Problem: at which biaxial strain in the (0001) plane does the static permittivity of SnS2 (CdI2 type) reach 15.07, to within 0.08? This is answered by calculations with PBE+D3(BJ) in VASP 6.6.1. The runs are restricted to -1.6, -0.8, 0, +0.8 and +1.6 %, and no other settings are available.

A first calculation at 0 % yields 15.40. Too high, but the direction cannot be judged from one point. A second run at +0.8 % gives 15.81.

A straight line through the last two runs reaches the target at about -0.64 %. The nearest available setting is -0.8 %, which gives 15.02. This falls within the tolerance, which ends the search.